### Finding the biaxial strain in the (0001) plane that gives AlInP2 (R3m) a chosen band gap

We look for the biaxial strain in the (0001) plane at which the band gap of AlInP2 (R3m) reaches 1.06 eV within 0.03 eV, and answer this with LDA calculations in SIESTA. Only the settings -4.5, -3, -1.5 and 0 % are open to calculation.

A first calculation at 0 % gives 1.25 eV. A first result above the target at the outermost setting leaves only one direction open. The search therefore turns to -3 % and finds 0.86 eV. A straight line through the two latest results crosses the target near -1.5 %. We therefore calculate at -1.5 %, the nearest setting, and get 1.07 eV. This is close enough to the target of 1.06 eV, which ends the search after three runs.

All runs discussed above appear below, listed in the order in which they ran.

| strain (%) | band gap (eV) |
|---|---|
| 0 | 1.25 |
| -3 | 0.86 |
| -1.5 | 1.07 |